Search over 16 crystals that contain indium for a volume per atom of 25.58 Å³ within 0.70 Å³. Method: SevenNet-l3i5+D3(BJ) in SevenNet, one candidate per run.

The mean atomic mass, already known, is listed for each candidate:

```
candidate,mean atomic mass (u)
NbInSiGeO8 (I-4m2),36.4
In4TeSeS2 (Cm),91.2
GaInAs2 (P-4m2),83.6
GaInSbP (Pmm2),84.3
In2SeS (Cm),85.2
GaInO3 (R3c),46.5
AlIn4As4P (Cm),81.7
YGa2InO6 (R3),43.9
InSe (C2/m),96.9
AlInSbP (Pmm2),73.6
CaIn2Te4 (I-4),111.4
In2O3 (Pnma),55.5
Y6ScInN8 (C2/m),50.3
GaInSeS (Pm),73.9
AlInS3 (Cm),47.6
NbInSi2O8 (I-4m2),32.7
```

The choice is guided by earlier results for crystals that contain indium: a higher mean atomic mass mostly means a larger volume per atom.

The first run, for In4TeSeS2, gives 29.82 Å³. To come down, the search turns to a lower mean atomic mass: AlIn4As4P (mean atomic mass 81.7 u) yields 26.69 Å³. A straight line through the last two results puts the target at a mean atomic mass of about 78.3 u. Nearest among those left is GaInSeS (73.9 u), which gives 25.68 Å³. This crystal is therefore the answer, found after three runs.